At which biaxial strain in the (0001) plane does the strain normal to the plane of ZrHfTi2W8 (P3m1) reach 2.342 %, to within 0.200 %? Calculations with PBE in the unnamed plane-wave code are used to find out. Only the settings -2.4, -1.2, +1.2 and +2.4 % are available for calculation.

The first run, at -1.2 %, gives 1.115 %. So far the result is too low. Given that a crystal that is stretched in a plane usually gets thinner across it, the setting on the side indicated is -2.4 %, and it yields 2.279 %. That meets the target: at -2.4 % the result is 2.279 %, found after two runs.